Among 11 crystals of three elements, which one reaches a minimum direct gap of 1.190 eV, within 0.100 eV? We calculate the minimum direct gap with PW91 in SIESTA, candidate by candidate.

The following table lists the formation energy of the candidates. All values come from earlier calculations.

\begin{tabular}{lr}
\hline
candidate & formation energy (eV/atom) \\
\hline
BaTiO3 (Amm2) & -3.313 \\
MgCd2S3 (P3m1) & -1.033 \\
BaTiO3 (R3m) & -3.313 \\
LiBiO2 (I4\_1/amd) & -1.397 \\
MgZn4S5 (R3m) & -0.969 \\
ScGaAs2 (P3m1) & -0.615 \\
Na4AgCl5 (Immm) & -1.803 \\
TiSi2O6 (C222) & -2.775 \\
TaInO4 (P2/c) & -2.388 \\
Si2PbC3 (P3m1) & 0.581 \\
TaAgO3 (Cmcm) & -1.988 \\
\hline
\end{tabular}

The trend holds within crystals of three elements. Earlier results link a higher formation energy to a smaller minimum direct gap in most cases. So the formation energy guides the choice.

1. First candidate: TiSi2O6, with a minimum direct gap of 4.198 eV.
2. The last result is too high. So the next candidate has a higher formation energy: Si2PbC3, at 0.581 eV/atom. It gives 1.229 eV.

That crystal meets the target of 1.190 eV. The search ends after two runs.